We calculate the Fermi velocity of 11 crystals that contain platinum one by one with LDA in SIESTA until one reaches 6.575 ×10⁵ m/s within 0.200 ×10⁵ m/s.

The table shows the volume per atom of every candidate, taken from earlier calculations.

| candidate | structure | volume per atom (Å³) |
|---|---|---|
| Cu3Pt | Cu3Au type | 11.9 |
| Au3Pt | Cu3Au type | 16.2 |
| FeNiPt | P3m1 | 12.2 |
| MgPtSb | half-Heusler | 20.5 |
| PtW3 | Cu3Au type | 15.1 |
| CoPdPtW | Pmmm | 13.4 |
| PtRu3 | P-6m2 | 13.6 |
| AuPt | WC type | 15.8 |
| Fe2NiPt | P2/m | 11.8 |
| CuPt | CsCl type | 12.8 |
| Ag3Pt | Cu3Au type | 15.7 |

Earlier results for crystals that contain platinum show that those with a larger volume per atom mostly have a higher Fermi velocity, and this guides the choice. We start with AuPt, which gives 7.352 ×10⁵ m/s. To bring the value down, we take Ag3Pt, a crystal with a smaller volume per atom of 15.7 Å³. The result is 8.354 ×10⁵ m/s. Ag3Pt does not follow the rule of thumb: its result moves away from the target. Other factors besides volume per atom play a part, and we keep searching. We are above the target and move to a smaller volume per atom: PtRu3, at 13.6 Å³, yields 5.076 ×10⁵ m/s. By linear estimate from the last two results, the target lies near a volume per atom of 14.6 Å³. The closest remaining candidate, PtW3 at 15.1 Å³, gives 6.516 ×10⁵ m/s. The result identifies this crystal as the one sought, which completes the search.